**Search over pressure for a set density in MgF2 (rutile)**

The question is at what pressure the density of MgF2 (rutile) reaches 3.24 g/cm³, to within 0.01 g/cm³. It is answered by calculations with LDA in SIESTA 5.4.2. Runs can only be done at 0, 3, 6 and 9 GPa. Nothing in between is available.

We begin at 9 GPa, which gives 3.47 g/cm³. Because pressure raises the density, and the current value is too high, 3 GPa is the setting to try next. It gives 3.32 g/cm³.

On a straight line through the last two results, the target would lie at about −0.2 GPa. The nearest setting to hand is 0 GPa. It gives 3.24 g/cm³. That is within the tolerance of the target, so the search stops here after three runs.

All runs so far, in the order they were made:

```
pressure (GPa)  density (g/cm³)
9                          3.47
3                          3.32
0                          3.24
```